**A target band gap among crystals that contain silicon**

We screen 11 crystals that contain silicon for a band gap of 3.56 eV, with a tolerance of 0.20 eV. Each calculation uses evGW0@r2SCAN in VASP and treats a single candidate. The geometries come from an earlier relaxation with r2SCAN.

The following table gives the known mean atomic mass for all candidates.

| candidate | structure | mean atomic mass (u) |
|---|---|---|
| SiC | P4_2/mnm | 20.05 |
| SiO2 | C222_1 | 20.03 |
| Cu2HgSiSe2S2 | Fmm2 | 72.23 |
| Cu4SiGeS6 | P1 | 45.60 |
| Cu2HgSiS4 | I-42m | 60.50 |
| TiSi2C3 | P3m1 | 23.34 |
| Mg8SiGe3 | Pm-3m | 36.70 |
| Si4Sn | C2/m | 46.21 |
| TaIrSi | half-Heusler | 133.75 |
| TiSi3O8 | Cmmm | 21.68 |
| Ag4SiGeS6 | P1 | 60.38 |

In earlier results for crystals that contain silicon, a higher mean atomic mass usually accompanies a smaller band gap. Candidates are chosen with this in mind.

Our first candidate, TiSi3O8, yields 4.73 eV.

The value lies above the target, so we move to a higher mean atomic mass. Mg8SiGe3 has 36.70 u and gives 0.48 eV.

The last two results define a straight line. It meets the target at a mean atomic mass of roughly 25.81 u. We take TiSi2C3 (23.34 u), the nearest candidate left, and obtain 1.82 eV.

The search ends without a match. The results so far and the search rule place the wanted crystal at a mean atomic mass between 21.68 u and 23.34 u. No untried candidate has a mean atomic mass in that range. The closest result was that of TiSi3O8, at 4.73 eV.